To find the biaxial strain in the (001) plane at which the density of Na2GeO3 (Cmc2_1) comes to 3.24 g/cm³ within 0.01 g/cm³, we ran PBEsol calculations in Quantum ESPRESSO 7.5. Runs were only possible at 0, +0.75, +1.5 and +2.25 %.

At 0 %, the first calculation gave 3.30 g/cm³. Because stretching a crystal usually lowers its density and the last result was too high, the next setting followed directly: +0.75 %. Its run gave 3.27 g/cm³. The last two runs, joined by a straight line, pointed to about +1.50 %. The next run was at +1.5 %, the nearest available setting, and gave 3.24 g/cm³. That result met the target of 3.24 g/cm³, and no further runs were made.